I used PBE in Quantum ESPRESSO to find which of 10 crystals of three elements reaches a formation energy of 0.13 eV/atom. The tolerance was 0.03 eV/atom, and each run covered one candidate. Each candidate's mean nearest-neighbour distance is known from earlier calculations, as follows:

| candidate | mean nearest-neighbour distance (Å) |
|---|---|
| MgSnN2 (P3m1) | 2.0655 |
| Cs2PdC2 (P-3m1) | 2.2571 |
| MgAuN (half-Heusler) | 2.4168 |
| TaVC2 (P4/mmm) | 2.1668 |
| Mn2CdNi (P4/mmm) | 2.6308 |
| Al3PN2 (P3m1) | 1.9802 |
| AlWN2 (P3m1) | 1.9084 |
| NbCo6W (P-6m2) | 2.4888 |
| PdPtS2 (P2/m) | 2.3333 |
| AlIn5P6 (P3m1) | 2.5227 |

For crystals of three elements, earlier results link the two properties. Those with a larger mean nearest-neighbour distance mostly have a higher formation energy. I picked candidates on that basis. NbCo6W came first. Its formation energy is -0.11 eV/atom. Too low, so I picked Mn2CdNi, whose mean nearest-neighbour distance is larger at 2.6308 Å. Its result is 0.12 eV/atom. Mn2CdNi reaches 0.12 eV/atom, close enough to 0.13 eV/atom. It took two runs in total.